The biaxial strain in the (110) plane is sought at which ZrHf3O8 (P-4m2) has a band gap of 4.24 eV, to within 0.01 eV. The band gap is calculated with WC using Quantum ESPRESSO 7.5. Structural relaxation preceded these calculations and was carried out with PBEsol. Runs can be performed at -3, -2, -1 and 0 %, and at no other setting.

The search starts at 0 %, with a result of 4.38 eV. The first run used the extreme setting at one end of the available range, and its value was already too high. Only settings on one side of it could therefore bring the value down, and the next run used -2 %, which gave 4.24 eV. This is within the tolerance, and the search was stopped after two runs.